A step-by-step screen of crystals that contain cobalt for a wanted volume per atom

This search asks which of 9 crystals that contain cobalt reaches a volume per atom of 13.45 Å³, with a tolerance of 0.40 Å³. The calculations use PBEsol in the unnamed plane-wave code and treat the candidates one by one.

To guide the search, we use the mean atomic mass, which is already known for every candidate and is listed in the following table.

```
candidate    structure  mean atomic mass (u)
MnCoSb4           P2/m                   100
CoCu2Au3Sn6      P-3m1                   124
Co3Ni3W2          Pmmm                    90
Fe3CoCuPd         Amm2                    66
Ga2CoCu        Heusler                    65
FeCo2Pd4          R-3m                    86
TiZnCo6C2       P4/mmm                    49
Fe2CoSn          F-43m                    72
FeCo5            P-62m                    58
```

A helpful pattern comes from earlier results for crystals that contain cobalt: when the mean atomic mass is higher, the volume per atom is mostly larger too. We use this to decide where to look. For MnCoSb4, the first candidate, the result is 20.20 Å³. The result is too high. Following our rule, we turn to FeCo5, which has a lower mean atomic mass of 58 u, and obtain 10.50 Å³. Estimate by straight line: mean atomic mass ≈ 71 u. Next Fe2CoSn (72 u): 12.77 Å³. To bring the value up toward the target, we pick a crystal with a higher mean atomic mass, namely FeCo2Pd4 with 86 u. It yields 13.19 Å³. So this is the crystal we were looking for, with a result close enough to 13.45 Å³. The search took four runs.